To find a crystal among 14 crystals that contain silicon with a minimum direct gap of 1.25 eV, within 0.20 eV, the candidates were calculated one by one with PBE, using CP2K. Before these calculations, the structures had been relaxed using r2SCAN. The search made use of the mean atomic mass, known for every candidate, as listed in the following table.

```json
[
  {"candidate": "Ti3SiO8 (C2/m)", "mean atomic mass (u)": 25},
  {"candidate": "SiGe (P-6m2)", "mean atomic mass (u)": 50},
  {"candidate": "HfTiSi2O8 (Pmmm)", "mean atomic mass (u)": 34},
  {"candidate": "HfSi2O6 (C222)", "mean atomic mass (u)": 37},
  {"candidate": "HfSiO4 (I4_1md)", "mean atomic mass (u)": 45},
  {"candidate": "ZrSi2C3 (I-4m2)", "mean atomic mass (u)": 31},
  {"candidate": "MgSiO3 (Cm)", "mean atomic mass (u)": 20},
  {"candidate": "Al2SiO5 (C2/c)", "mean atomic mass (u)": 20},
  {"candidate": "ZnSiO3 (Cm)", "mean atomic mass (u)": 28},
  {"candidate": "SiO2 (P6_222)", "mean atomic mass (u)": 20},
  {"candidate": "HfSiC2 (P6_3mc)", "mean atomic mass (u)": 58},
  {"candidate": "Si3GeO8 (Fmm2)", "mean atomic mass (u)": 24},
  {"candidate": "OsSi (P2_13)", "mean atomic mass (u)": 109},
  {"candidate": "SiGeSnTe6 (Cc)", "mean atomic mass (u)": 109}
]
```

Earlier results for crystals that contain silicon showed that those with a higher mean atomic mass mostly had a smaller minimum direct gap, and this guided the choice of candidates.

The search began with SiO2, which gave 5.88 eV. To bring the value down, the search moved to a higher mean atomic mass: OsSi, with 109 u, gave 0.58 eV. To bring the value up, the search moved to a lower mean atomic mass: HfSiC2, with 58 u, gave 1.18 eV. This crystal therefore matched the target of 1.25 eV, and the search was complete after three runs.